### Search for a target Debye temperature among crystals of space group Cm

Among 15 crystals of space group Cm, a crystal with a Debye temperature of 394.1 K, within 20.0 K, was sought by calculating the Debye temperature of one candidate after another with PET-OMat-S in UPET 0.3.1.

Earlier calculations give the mean nearest-neighbour distance for each candidate, as shown below.

```
candidate    mean nearest-neighbour distance (Å)
Ge2Sn2Te3Se                                2.834
Cd5HgTe5S                                  2.773
Si2GeSn5                                   2.667
Si7Ge4Sn3                                  2.448
SiGe5C4                                    2.020
Cd6Te3SeS2                                 2.672
Nb5TeSeS2                                  2.593
YSc3GaN5                                   2.200
MgZn3Se4                                   2.495
CoPt3Si4                                   2.356
Fe2NiPdB2                                  2.101
Co2RhIr                                    2.550
TaNb2Al7Ni2                                2.660
AlB3As2P2                                  2.072
Cd5SeS4                                    2.581
```

In earlier results for crystals of space group Cm, the Debye temperature mostly falls as the mean nearest-neighbour distance rises, and this relation guided which candidate came next. A calculation for Ge2Sn2Te3Se, the first candidate, yields 178.3 K. The value being too low, the search turns to MgZn3Se4, which has a smaller mean nearest-neighbour distance (2.495 Å). Its calculated value is 258.4 K. The result lies below the target, and the search moves to a smaller mean nearest-neighbour distance. For YSc3GaN5 (2.200 Å) the calculation yields 585.7 K. A straight line through the last two results puts the target at a mean nearest-neighbour distance of about 2.373 Å. Of the remaining candidates, CoPt3Si4 comes closest with 2.356 Å, and it gives 362.7 K. The search ended without a match. Taken together, the results and the rule that guided the search place the sought crystal at a mean nearest-neighbour distance between 2.200 Å and 2.356 Å, yet none of the remaining candidates falls within that interval. The closest value obtained was that of CoPt3Si4, at 362.7 K.